The question now is at which biaxial strain in the (001) plane the band gap of Mg3ZnO4 (C2/m) reaches 3.51 eV, to within 0.02 eV. I answer it with PBEsol calculations in VASP. My calculations are limited to the following settings: -3.6, -2.4, -1.2 and 0 %.

The first run, at 0 %, gives 3.18 eV. Since the first run sat at the edge of the range and fell short, I can only move in one direction. I take -1.2 % and obtain 3.35 eV. If the value changed linearly, the target would be reached at about -2.3 %. The closest available setting is -2.4 %. It gives 3.45 eV. Drawing a straight line through the last two results, I expect the target near -3.1 %. I take the closest available setting, -3.6 %, and get 3.51 eV. The result lies within the tolerance of the target, so I am done after four runs.